## Adjusting the biaxial strain in the (001) plane to reach a target volume per atom in Na2LiCo3O6 (C2/m)

I looked for the biaxial strain in the (001) plane at which Na2LiCo3O6 (C2/m) has a volume per atom of 8.880 Å³, allowing 0.030 Å³ either way, using PET-OMat-S in UPET. Only the settings -3, -1.5, 0, +1.5 and +3 % can be run, and no values in between.

The calculation at 0 %, the first of the series, gave 9.204 Å³. It is known that stretching a crystal usually gives it more volume. As the value was too high, the next run used -1.5 %, and the result was 9.053 Å³. A linear estimate based on the last two runs gives about -3.2 %, so I took the nearest available setting, -3 %. It gave 8.896 Å³. As this is within the tolerance, no further runs were needed. The search took three runs in total.